### Formation energy as a selection criterion within crystals that contain aluminium

The question here is which of 9 crystals that contain aluminium has a formation energy of −0.84 eV/atom, within 0.05 eV/atom. The formation energy was calculated with MACE-MPA-0 in MACE 0.3.16, for one candidate at a time.

For each candidate, the volume per atom is already known from earlier calculations, as listed below.

| candidate | structure | volume per atom (Å³) |
|---|---|---|
| Al3Cu2Pt | Fmm2 | 14.369 |
| Al3GaPt2 | Pn-3m | 17.549 |
| Al3In2P5 | Imm2 | 22.898 |
| AlGa2SbAs2 | Pm | 25.486 |
| YAlSi2O7 | C2 | 11.287 |
| YScAlN3 | Pm | 11.821 |
| AlGa4SbAs4 | Cm | 24.723 |
| AlCuRh2 | Pmm2 | 13.588 |
| Hf3AlC2 | P6_3/mmc | 15.277 |

Earlier results for crystals that contain aluminium show that those with a larger volume per atom mostly have a higher formation energy. We use this to guide the choice of candidates.

The first candidate is YAlSi2O7, whose formation energy comes out as −3.19 eV/atom. Too low a value calls for a larger volume per atom. The next candidate is AlGa2SbAs2, at 25.486 Å³, and it gives −0.30 eV/atom. A straight line through the last two results puts the target at a volume per atom of about 22.833 Å³. Of the candidates left, Al3In2P5 comes nearest (22.898 Å³), and it gives −0.45 eV/atom. Fitting a straight line to the last two results gives a volume per atom of about 16.169 Å³ for the target. The next candidate is Hf3AlC2 (15.277 Å³), the nearest one remaining, which gives −0.85 eV/atom. This crystal satisfies the target of −0.84 eV/atom, which ends the search.